We look for the biaxial strain in the (010) plane at which SnS (Cmcm) has a mean nearest-neighbour distance of 2.6081 Å. A deviation of up to 0.0020 Å is accepted. The calculations use MACE-MPA-0 in MACE. The available settings are limited to -2, -1, 0, +1 and +2 %.

The first run is at 0 %. It gives 2.5968 Å. The result is below the target. A single run gives no direction. So a second run follows at +2 %, and it gives 2.5750 Å.

A straight line through the two latest runs suggests about −1.0 %. The run is made at −1 %, the closest available setting. It gives 2.6081 Å. With 2.6081 Å at −1 %, the target is met. The search took three runs.